Target: Young's modulus of 145 GPa ± 9 GPa among 12 crystals that contain titanium. Candidates are calculated one by one with PET-OMat-S in UPET 0.3.1.

From earlier calculations, the formation energy of each candidate is known:

| candidate | formation energy (eV/atom) |
|---|---|
| Ti5Al4Cu (P4/mmm) | -0.35 |
| TiTa3NbC5 (Imm2) | -0.70 |
| Ti2Pt2SiGe (P-4m2) | -0.91 |
| TiTa2VGe4 (P2/m) | -0.06 |
| TiTaCuRu (P4mm) | -0.26 |
| TiTaAl8Co2 (Imm2) | -0.23 |
| TiNb4Ru5 (P4/mmm) | -0.28 |
| HfTiN2 (P4/mmm) | -1.78 |
| Zr3HfTi2N6 (Cm) | -1.77 |
| TiNbCr2N2 (P4mm) | -0.90 |
| Ti3CrMoN5 (I4mm) | -1.20 |
| Ti2AlW2C3 (P3m1) | -0.43 |

Earlier results for crystals that contain titanium show that those with a higher formation energy mostly have a lower Young's modulus. This guides the choice of the next candidate.

1. First candidate: Ti3CrMoN5, Young's modulus 279 GPa.
2. Above target. Next is Ti2AlW2C3, with a higher formation energy of -0.43 eV/atom: 337 GPa.
3. The result for Ti2AlW2C3 moved away from the target, against the rule of thumb. Formation energy is not all that counts. The search continues. To bring the value down, TiTa2VGe4 is chosen for its higher formation energy (-0.06 eV/atom). Result: 112 GPa.
4. A straight line through the last two results puts the target at a formation energy of about -0.11 eV/atom. Nearest remaining: TiTaAl8Co2 (-0.23 eV/atom), which gives 142 GPa.

This crystal is the one that was looked for, and the search ends.